### Search among crystals that contain mercury for a target minimum direct gap

This memo sets out a search among 11 crystals that contain mercury for a minimum direct gap of 1.1 eV within 0.1 eV, calculating one candidate at a time with PBEsol in Elk.

Each candidate's mean atomic mass is known in advance, as shown here.

| candidate | structure | mean atomic mass (u) |
|---|---|---|
| HgF2 | fluorite | 79.53 |
| CdHgS2 | P-4m2 | 94.28 |
| Cd3HgSe2S2 | P3m1 | 94.99 |
| HgTe | P3_121 | 164.09 |
| MgCdHgTe3 | P3m1 | 120.02 |
| BeHgS2 | P3m1 | 68.43 |
| MgHgS2 | P-4m2 | 72.25 |
| MgHgSe2 | P-4m2 | 95.71 |
| HgPbTe2 | P3m1 | 165.75 |
| BaHgO2 | R-3m | 92.48 |
| Na4HgP2 | R-3m | 50.64 |

Earlier results for crystals that contain mercury show that those with a higher mean atomic mass mostly have a smaller minimum direct gap. This guides the choice of candidates.

We began with CdHgS2, which gives 0.2 eV.

Next comes Na4HgP2, chosen for its lower mean atomic mass of 50.64 u because the last result was too low, and it yields 1.1 eV.

That matches the target of 1.1 eV, so this is the crystal being looked for.